Among 14 films that contain lithium, we look for one with a band gap within 0.20 eV of 1.42 eV. Calculations with r2SCAN+D3(BJ) in the unnamed code are run for one candidate at a time. The mean nearest-neighbour distance of the candidates, from earlier calculations, is as follows.

| candidate | crystal structure | film | mean nearest-neighbour distance (Å) |
|---|---|---|---|
| LiTaO3(11-20) | R3c | 10.3 Å | 1.8863 |
| LiSbO3(11-20) | R-3 | 10.4 Å | 1.9547 |
| Li5NCl2(11-20) | R-3m | 9.0 Å | 2.1077 |
| LiSc2Cu3Si3(10-10) | – | 11 Å, Li at the surface | 2.5052 |
| LiZnP(110) | half-Heusler | 14.2 Å | 2.4195 |
| LiCuS(11-20) | P6_3/mmc | 3.9 Å | 2.1944 |
| Li2SnF6(10-10) | P-31m | 8.7 Å | 1.9344 |
| Li9Bi2Sb(001) | Immm | 21.0 Å | 2.7707 |
| Li2Mg(100) | Cmcm | 9.8 Å | 2.8404 |
| LiZrTa(10-10) | P6_3/mmc | 16.5 Å | 2.6361 |
| Li2VO2F(100) | C2/m | 8.8 Å | 1.9089 |
| LiAl(110) | Fd-3m | 6.7 Å | 2.6865 |
| LiNbO3(10-11) | R-3 | 17.3 Å | 1.9021 |
| LiAg(110) | CsCl type | 6.7 Å | 2.6321 |

Earlier results for films that contain lithium show that those with a larger mean nearest-neighbour distance mostly have a smaller band gap. This guides the choice.

First, Li5NCl2(11-20) is calculated. The result is 2.04 eV. To bring the value down, we pick a crystal whose mean nearest-neighbour distance is larger: LiCuS(11-20), at 2.1944 Å. The result is 2.69 eV. The result for LiCuS(11-20) moved away from the target, against the rule of thumb, so the mean nearest-neighbour distance is not all that counts. The search continues. To bring the value down, we pick a crystal whose mean nearest-neighbour distance is larger: LiZnP(110), at 2.4195 Å. The result is 1.33 eV. The search is therefore complete after three runs, and this crystal is the answer.